## Searching crystals that contain sodium for a wanted density

Among 12 crystals that contain sodium, we want one whose density comes to 1.0 g/cm³, within 0.2 g/cm³. The calculations use PBE in the unnamed plane-wave code, one candidate at a time.

The mean atomic mass is already known for every candidate. Here it is:

```json
[
  {"candidate": "NaRu3", "structure": "P6/mmm", "mean atomic mass (u)": 82},
  {"candidate": "Na2H3", "structure": "R-3m", "mean atomic mass (u)": 10},
  {"candidate": "Na3HSe", "structure": "Pm-3m", "mean atomic mass (u)": 30},
  {"candidate": "NaNb2", "structure": "fluorite", "mean atomic mass (u)": 70},
  {"candidate": "NaMo", "structure": "P4/mmm", "mean atomic mass (u)": 59},
  {"candidate": "Na3H", "structure": "Pmmm", "mean atomic mass (u)": 17},
  {"candidate": "Na2S", "structure": "P6_3/mmc", "mean atomic mass (u)": 26},
  {"candidate": "NaAl2O3", "structure": "I4/mmm", "mean atomic mass (u)": 21},
  {"candidate": "Na2BrF", "structure": "R-3m", "mean atomic mass (u)": 36},
  {"candidate": "NaHf", "structure": "P4/mmm", "mean atomic mass (u)": 101},
  {"candidate": "Na2H5", "structure": "Cmm2", "mean atomic mass (u)": 7},
  {"candidate": "NaLiB2", "structure": "P-6m2", "mean atomic mass (u)": 13}
]
```

Earlier results tell us something useful about crystals that contain sodium: when the mean atomic mass is higher, the density is mostly higher as well. This guides which candidate we pick. First we calculate NaHf and get a density of 6.6 g/cm³. To bring the value down, we go to a crystal with a lower mean atomic mass: Na2S, at 26 u. This gives 2.1 g/cm³. The linear estimate from the last two results is a mean atomic mass of about 8 u. Among those left, Na2H5 is nearest at 7 u, and its result is 1.0 g/cm³. This crystal matches the target of 1.0 g/cm³, so we are done after three runs.